For YAgSn (P6_3mc), we look for the biaxial strain in the (0001) plane that gives a mean nearest-neighbour distance of 2.9136 Å, to within 0.0040 Å. Each run is an r2SCAN calculation in GPAW. We can carry out runs at 0, +1.2, +2.4 and +3.6 % and at no other settings.

Starting at +3.6 %, we find 2.9687 Å.
So far the value is too high. Physics gives a clear hint here: stretching a crystal usually moves its atoms apart. Following that hint, we move to +2.4 % and obtain 2.9409 Å.
A linear estimate from the last two runs puts the target near +1.2 %. The nearest setting we can use is +1.2 %, and it gives 2.9133 Å.
This meets the tolerance, and no further runs are needed.

For reference, every run from the steps above is collected in the following table, in the order in which it was made.

| strain (%) | mean nearest-neighbour distance (Å) |
|---|---|
| 3.6 | 2.9687 |
| 2.4 | 2.9409 |
| 1.2 | 2.9133 |